## Matching a target bulk modulus within crystals of space group Cmm2

Which of 11 crystals of space group Cmm2 comes to a bulk modulus of 37 GPa, give or take 7 GPa? To find out, SevenNet-0+D3(BJ) calculations in SevenNet are run for one candidate at a time. The table below lists the volume per atom for each candidate, taken from earlier calculations.

| candidate | volume per atom (Å³) |
|---|---|
| Zn2CdHgTe2Se2 | 28.56 |
| ZnGa2Se2S2 | 22.11 |
| Ti2SiSnO8 | 10.29 |
| ZnAl2Se2S2 | 21.83 |
| Ba3Ti2SnO9 | 13.56 |
| Hf2GeSnO8 | 11.76 |
| ZnIn2Se2S2 | 25.33 |
| Sc2ZnSe2S2 | 25.68 |
| ZrSn2PbO8 | 13.05 |
| SiSnPb2O8 | 11.98 |
| Zr2SiSnO8 | 11.53 |

Within crystals of space group Cmm2, previous results suggest that a larger volume per atom usually comes with a lower bulk modulus, so the volume per atom serves as a guide. The first candidate is ZnAl2Se2S2, with a calculated bulk modulus of 50 GPa. Since the result lies above the target, the next candidate should have a larger volume per atom. The crystal ZnIn2Se2S2, with 25.33 Å³, gives 38 GPa. The value is close enough to the target of 37 GPa, so the search ends with this crystal.